Cd5PbTeSe5 (Cm): finding the share of Se replaced by S that gives the wanted effective electron mass

Using PBEsol in VASP 6.6.1, I searched for the share of Se replaced by S at which Cd5PbTeSe5 (Cm) has an effective electron mass of 0.24 mₑ, to within 0.01 mₑ. The available runs cover 40, 60, 80 and 100 % and nothing in between.

The first run, at 80 %, gives 0.34 mₑ. That is too high, and one run does not tell me which way to go, so I try 40 % next. It gives 0.24 mₑ. That is within the tolerance, so I ended the search here after two runs.